Objective: find the biaxial strain in the (0001) plane at which the band gap of In4Te2SeS (P3m1) reaches 0.149 eV within 0.010 eV. Each run is a PBE+D3(BJ) calculation in VASP 6.6.1. Runs are available only at the following settings: -1.5, -0.75, 0 and +0.75 %.

First run: setting −1.5 %, result 0.395 eV. First run: boundary setting, value too high. Consequently only one direction is open. The next run, with −0.75 %, returns 0.303 eV. Assuming a linear dependence between the last two runs gives +0.51 %. The closest setting available, +0.75 %, yields 0.146 eV. This value lies within the tolerance around the target of 0.149 eV, so the search stops here.